# Exercise: setting the uniaxial stress of ZrZnNi4 (F-43m) by changing the strain along [001] under uniaxial stress

In this exercise, we look for the strain along [001] under uniaxial stress at which ZrZnNi4 (F-43m) has a uniaxial stress of -2.5 GPa, to within 0.3 GPa. The calculations use PBEsol in Quantum ESPRESSO. In this exercise, calculations are limited to -1.6, -0.8, +0.8 and +1.6 %.

Our first run is at +1.6 %. The result is 2.6 GPa. We move to +0.8 %, since the value so far is too high and more stretching needs more tensile stress. This run gives 1.4 GPa.

From a straight line through the last two points, the target should lie near -1.80 %. The closest setting we can use is -1.6 %, and there the result is -2.7 GPa. We are within the tolerance now, so the search stops here after three runs.